Using UPET 0.3.1 with PET-OMAD-S, the surface energy is calculated for one of 15 films that contain tungsten after another, until one comes within 0.100 J/m² of 1.260 J/m².

The mean nearest-neighbour distance of each candidate comes from earlier calculations and is collected in the following table.

```
candidate        crystal structure    film  mean nearest-neighbour distance (Å)
WPbO4(001)                  I4_1/a  12.3 Å                                 1.92
WGe2(101)                   I4/mmm   6.1 Å                                 2.63
V3Al2WC2(11-20)               P3m1   4.4 Å                                 2.13
Ta2WMoSi8(010)                Cmm2   4.0 Å                                 2.54
W2MoSi4Ge2(010)               Imm2  14.7 Å                                 2.58
TaW2Mo2(010)                  Fmm2   6.8 Å                                 2.69
Rh3W(0001)                P6_3/mmc   4.4 Å                                 2.50
W3Si4Ge2(100)                 C2/m   6.0 Å                                 2.42
TiW3(100)                     C2/m   4.5 Å                                 2.59
HfWO4(010)                  Pmn2_1   9.8 Å                                 1.96
TaWO4(100)                    Cmmm  10.5 Å                                 1.96
NbWMo(010)                    Fmm2   9.0 Å                                 2.69
WN(10-10)                 wurtzite   7.6 Å                                 1.98
CaWO4(101)                  I4_1/a   9.5 Å                                 1.88
ZrWSi2Ge2(010)                Amm2   4.8 Å                                 2.57
```

For films that contain tungsten, earlier results point to a simple pattern: the mean nearest-neighbour distance and the surface energy tend to rise together. A larger mean nearest-neighbour distance mostly means a higher surface energy, and the choice follows from that.

The first candidate is NbWMo(010), and its surface energy comes out as 2.894 J/m². Too high. Moving to a smaller mean nearest-neighbour distance, the next choice is V3Al2WC2(11-20) (2.13 Å), which yields 2.930 J/m². The result for V3Al2WC2(11-20) moved away from the target, against the rule of thumb, so the mean nearest-neighbour distance is not all that counts. The search goes on. To bring the value down, a crystal with a smaller mean nearest-neighbour distance is needed. CaWO4(101), with a mean nearest-neighbour distance of 1.88 Å, gives 0.612 J/m². Too low. Moving to a larger mean nearest-neighbour distance, the next choice is WN(10-10) (1.98 Å), which yields 1.547 J/m². That is above the target. Next comes WPbO4(001), with a smaller mean nearest-neighbour distance of 1.92 Å, and it gives 0.270 J/m². Since the result is below the target, a crystal with a larger mean nearest-neighbour distance comes next. HfWO4(010), at 1.96 Å, gives 1.194 J/m². The result falls within the tolerance, so this crystal is the answer and no more candidates need checking.